At which strain along [0001] under uniaxial stress does the uniaxial stress of Y2C (R-3m) reach −1.68 GPa, within 0.30 GPa? PBEsol calculations in the unnamed plane-wave code are used to find out. Only -3, -1.5, +1.5 and +3 % can be used as settings for the runs.

Starting from −3 % gives −3.18 GPa. The value so far is too low. Since more stretching needs more tensile stress, the next run uses +1.5 %, which gives 1.38 GPa. A straight line through the two latest results crosses the target at roughly −1.5 %. With −1.5 % as the nearest available setting, the run gives −1.53 GPa. The tolerance is met, and the search concludes.

The runs, in the order in which they were made:

```
strain (%)  uniaxial stress (GPa)
−3                          −3.18
1.5                          1.38
−1.5                        −1.53
```